This part concerns ScCu (CsCl type). Using PBE calculations in the unnamed code, I search for the share of Cu replaced by Al at which its density is 4.4 g/cm³, give or take 0.1 g/cm³. I can only run calculations at the following settings: 0, 25, 50, 75 and 100 %.

I started at 25 %, which gives 4.6 g/cm³. The value is above the target, and with a single point I cannot tell which way to move. I tried 0 % next and got 5.2 g/cm³. Since the result moved away from the target, I reversed direction to 75 %. There the value is 3.5 g/cm³. The runs at 25 % and 75 % lie on either side of the target. At 50 %, between the two, I get 4.0 g/cm³. The search stops here without success. Between the neighbouring settings 25 % and 50 %, the result passes the target of 4.4 g/cm³, but neither of them comes within the tolerance. Of the two, 25 % is closer, giving 4.6 g/cm³. Linear interpolation between their results puts the target at about 33 %.